Matching a wanted effective electron mass within crystals that contain fluorine: a computational search

Using the unnamed code with r2SCAN, we calculate the effective electron mass of 8 crystals that contain fluorine, one at a time, until one reaches 0.577 mₑ within 0.020 mₑ.

We start from the band gap of the candidates, as found in earlier calculations.

| candidate | band gap (eV) |
|---|---|
| Li2PbF6 (P321) | 4.14 |
| Li2SiF6 (P321) | 9.58 |
| Li6Si2SnF18 (P3) | 7.08 |
| Li2GeF6 (P321) | 7.55 |
| Li6SiSn2F18 (P3) | 6.61 |
| SrCaF4 (P4/mmm) | 7.60 |
| Li2SnF6 (P321) | 6.44 |
| CaF2 (fluorite) | 8.03 |

Among crystals that contain fluorine, a larger band gap has mostly gone with a smaller effective electron mass in earlier results. We use this to pick candidates.

Starting with Li2PbF6, we obtain an effective electron mass of 0.960 mₑ.

To bring the value down, the search moves to a larger band gap and takes Li2SnF6 (6.44 eV), which gives 0.775 mₑ.

The result is above the target. Next is SrCaF4, with a larger band gap of 7.60 eV, giving 0.566 mₑ.

The search ends here, since this crystal is the one that matches 0.577 mₑ.